### Finding a given change in volume per atom among antimony-doped crystals

To find which of 14 antimony-doped crystals comes within 0.1 % of a change in volume per atom of 3.0 %, I ran LDA in GPAW 26.7.0 for one candidate at a time.

The distance to the site's neighbours for each candidate, from earlier calculations:

| candidate | crystal structure | defect | mean distance to neighbours (Å) |
|---|---|---|---|
| Si5Ge4Sn3 | P3m1 | Sb-doped, cell of 36 atoms | 2.621 |
| Si3Ge3N8 | R3 | Sb-doped, cell of 28 atoms | 2.030 |
| SiGe2 | Pmn2_1 | Sb-doped, cell of 24 atoms | 2.600 |
| Ge7Sn | P3m1 | Sb-doped, cell of 32 atoms | 2.644 |
| SiGe9 | R3m | Sb-doped, cell of 30 atoms | 2.617 |
| SiGe4Sn3 | P-43m | Sb-doped, cell of 32 atoms | 2.649 |
| Ti4GeC3 | P-43m | Sb-doped, cell of 32 atoms | 2.529 |
| Al6As5P | Cm | Sb-doped, cell of 24 atoms | 2.563 |
| GaCuTeSe | I2_12_12_1 | Sb-doped, cell of 32 atoms | 2.516 |
| Ge2SnTe2Se | P3m1 | Sb-doped, cell of 24 atoms | 3.037 |
| ZnS | R3m | Sb-doped, cell of 24 atoms | 2.495 |
| Ge3C | R3m | Sb-doped, cell of 28 atoms | 2.466 |
| Cd2TeSe | P3m1 | Sb-doped, cell of 36 atoms | 2.688 |
| Si7Ge | P-43m | Sb-doped, cell of 32 atoms | 2.550 |

Earlier results for antimony-doped crystals point to a rule that holds for most of them: a larger distance to the site's neighbours goes with a smaller change in volume per atom. The candidates were picked on that basis.

I started with Sb-doped Ti4GeC3. Its change in volume per atom comes out as 1.6 %. The value is too low, so a smaller distance to the site's neighbours is needed. Sb-doped Si3Ge3N8, at 2.030 Å, gives 3.0 %. This is the crystal I was looking for, so the search ends here.